### Finding the biaxial strain in the (11-20) plane that gives a target volume per atom for InN (wurtzite)

For InN (wurtzite), I searched for the biaxial strain in the (11-20) plane that gives a volume per atom of 15.55 Å³ within 0.03 Å³, using MACE-MPA-0 in MACE 0.3.16. The setting can only take the values -3.6, -2.4, -1.2 and 0 %.

At 0 % the result is 16.17 Å³. Current result: too high. Stretching a crystal usually gives it more volume, so the correction points one way, and −2.4 % is the next run. It gives 15.74 Å³.

Fitting a line through the last two results puts the target near −3.5 %. I ran the nearest setting, −3.6 %: 15.55 Å³. That is within the tolerance of the target, so the search stops here after three runs.